Steering CoNi3B2 (Fmm2) towards a target density through the strain along [001] under uniaxial stress

The aim here is to find the strain along [001] under uniaxial stress at which CoNi3B2 (Fmm2) has a density of 8.201 g/cm³, give or take 0.009 g/cm³, using calculations with PET-OMat-S in UPET 0.3.1. The choice is limited, as the calculations can be carried out only at -3, -1.5, 0, +1.5 and +3 %.

At -3 %, the starting point, the result is 8.267 g/cm³. So far the value is too high. Since stretching a crystal usually lowers its density, the next setting to try is 0 %, which gives 8.176 g/cm³. A straight line through the last two runs reaches the target at about -0.8 %. The nearest available setting is -1.5 %, which gives 8.223 g/cm³. No setting meets the target of 8.201 g/cm³. It lies between the values for the adjacent settings -1.5 % and 0 %, and both fall outside the tolerance. -1.5 % comes closest, with 8.223 g/cm³. A simple linear interpolation puts the crossing point at around -0.8 %.